The minimum optical phonon frequency of 12 crystals of three elements is calculated one by one with PBEsol in VASP 6.6.1 until one comes to 31.3 cm⁻¹ within 5.0 cm⁻¹. For each candidate, the volume per atom is known from earlier calculations:

```
candidate,structure,volume per atom (Å³)
Pb5SeS4,R-3m,26.216
BaAuP,P6_3/mmc,24.761
InAu2Pd,Pmmm,17.029
K2GeF6,P-3m1,14.155
TaNb2P3,Cc,15.509
AlCu2Au,Heusler,13.560
Mg4Ta2S9,P-3c1,19.663
PdPtGe,Amm2,15.003
GaIn2N3,I-4m2,14.026
Zn2CdS3,I-4m2,20.998
Sr3PN,Pm-3m,25.226
VWN2,Pmm2,9.275
```

Among crystals of three elements, a larger volume per atom has mostly gone with a lower minimum optical phonon frequency in earlier results. The choice of the next candidate relies on this, within crystals of three elements only.

1. The first candidate is Zn2CdS3, with a minimum optical phonon frequency of 60.5 cm⁻¹.
2. The result exceeds the target. Next is Sr3PN, whose volume per atom is larger at 25.226 Å³, and it gives 42.2 cm⁻¹.
3. Too high: the search moves to a larger volume per atom, choosing Pb5SeS4 (26.216 Å³). The result is 33.5 cm⁻¹.

The value lies within the tolerance, so this crystal is the answer to the search.